## Finding a crystal with a given linear thermal expansion coefficient at 300 K among crystals of two elements

Question: which of 14 crystals of two elements has a linear thermal expansion coefficient at 300 K of 18 ×10⁻⁶/K, within 1 ×10⁻⁶/K? The linear thermal expansion coefficient at 300 K is calculated for one candidate at a time with PBEsol in VASP.

Debye temperature of each candidate, from earlier calculations:

```
candidate,structure,elastic Debye temperature (K)
VSi2,P6_222,813.4
SrAl2,cubic Laves,394.9
TaW3,Fm-3m,348.3
NbSi,Cmcm,528.6
TaAl,Cmmm,343.2
NbV3,Fm-3m,280.7
SrGa2,P6/mmm,293.9
Si3Sn,P-3m1,392.7
Au2Bi,cubic Laves,163.8
MgO,wurtzite,558.9
InP,rock salt,316.5
InNi,P6/mmm,335.9
LuPd3,Cu3Au type,303.9
Si3C,P-3m1,652.0
```

Earlier results for crystals of two elements show that a higher Debye temperature mostly goes with a smaller linear thermal expansion coefficient at 300 K. This guides the choice of the next candidate.

Starting with InP, the linear thermal expansion coefficient at 300 K comes out as 16 ×10⁻⁶/K.

Being below the target, this result points to a crystal with a lower Debye temperature. NbV3, whose Debye temperature is 280.7 K, gives 8 ×10⁻⁶/K.

NbV3 does not follow the rule of thumb: its result is further from the target. Other factors besides the Debye temperature play a part. Since the value is below the target, Au2Bi follows, with its lower Debye temperature of 163.8 K. It gives 17 ×10⁻⁶/K.

This crystal meets the target within tolerance, found after three runs. End of search.